The aim is a volume per atom of 22.05 Å³ for ZnGeAsP (I2_12_12_1), within 0.02 Å³, by changing the strain along [010] under uniaxial stress. Each setting was calculated with PBE, using GPAW. Keep in mind that we can only run the calculations at -2, -1, 0, +1 and +2 %, so the answer has to be one of those settings.

At 0 %, the starting point, the result is 21.96 Å³. The current result is too low, and stretching a crystal usually gives it more volume. Putting those two together, the next setting to try was +2 %. It gave 22.13 Å³. A straight line through the last two runs reaches the target at about +1.1 %. The nearest setting available is +1 %, which gives 22.04 Å³. This result is within the tolerance, which ends the search.